So for KI (rock salt), we're looking for the uniaxial strain along z where the volume per atom comes out at 42.35 Å³, within 0.08 Å³. The runs are PBEsol, done in the unnamed code. Runs are possible at -3, -2.5, -2, -1.5, -1, -0.5, 0, +0.5, +1, +1.5, +2, +2.5 and +3 %. That's the full list.

We start at -1 %. That gives 42.55 Å³. The last value was too high. We know stretching a crystal usually gives it more volume. That tells us the side to search. -2 % is next, and it gives 42.12 Å³. Draw a straight line through the last two runs. It hits the target at about -1.47 %. The nearest setting we can use is -1.5 %. There we get 42.33 Å³. Close enough to 42.35 Å³. We can stop.